The question was which of 9 crystals of space group R3m has a density of 5.26 g/cm³, within 0.20 g/cm³. We calculated the density for one candidate at a time with PBEsol in VASP.

The candidates and their already known mean atomic masses were as follows.

| candidate | mean atomic mass (u) |
|---|---|
| MgZn2Ga2O6 | 36 |
| HgSbAs | 132 |
| Ti2Al2Cu | 43 |
| CsPbCl3 | 89 |
| CoNi2Ru2Si10 | 44 |
| Si4C | 25 |
| Cu3AsSe3S | 67 |
| CsS3F | 50 |
| Hf6GeSnC6 | 95 |

For crystals of space group R3m, earlier results indicated that the density is mostly higher where the mean atomic mass is higher. The choice was guided by this.

The first candidate was Hf6GeSnC6, and its density came out as 9.45 g/cm³. Since the result was too high, we chose MgZn2Ga2O6, with a lower mean atomic mass (36 u). Its result was 5.30 g/cm³. The result was within the tolerance, and the search ended with this crystal.